## Picking out one of the crystals that contain zirconium by its mean nearest-neighbour distance

The aim is to find, among 14 crystals that contain zirconium, a crystal whose mean nearest-neighbour distance is 2.139 Å to within 0.030 Å. Each candidate is calculated in turn with PBEsol using VASP 6.6.1. The mean atomic mass, known beforehand for all candidates, is given in the table below.

| candidate | structure | mean atomic mass (u) |
|---|---|---|
| Zr4TaNbMo2N8 | Fmm2 | 58.92 |
| Zr2VWN4 | Cm | 59.16 |
| ZrNb7N8 | Cmmm | 53.35 |
| Zr2HfGeO8 | Pmmm | 46.80 |
| ZrSiO4 | Fmmm | 30.55 |
| Zr4CrN5 | I4/m | 48.69 |
| Zr4NbCrN6 | P-3m1 | 49.49 |
| ZrTi3Si8 | Cm | 38.29 |
| ZrHfAl2Au2 | P-62m | 119.60 |
| ZrAgGe2 | P4/nmm | 86.09 |
| Zr2HfN3 | Cmmm | 67.16 |
| Zr3Ti2N5 | I4/mmm | 43.94 |
| LiZr2BiSe6 | Pmm2 | 87.22 |
| Zr3Ti3C2N4 | Cm | 41.44 |

Earlier results for crystals that contain zirconium show that those with a higher mean atomic mass mostly have a larger mean nearest-neighbour distance, which helps guide the choice of the next candidate.

For the first candidate, Zr4CrN5, the calculated mean nearest-neighbour distance is 2.192 Å.

Being too high, this calls for a candidate with a mean atomic mass that is lower. Zr3Ti2N5, at 43.94 u, gives 2.175 Å.

As the result lies above the target, the search continues with Zr3Ti3C2N4, where the mean atomic mass is lower at 41.44 u, and obtains 2.167 Å.

Since this meets the target value 2.139 Å, the search is finished.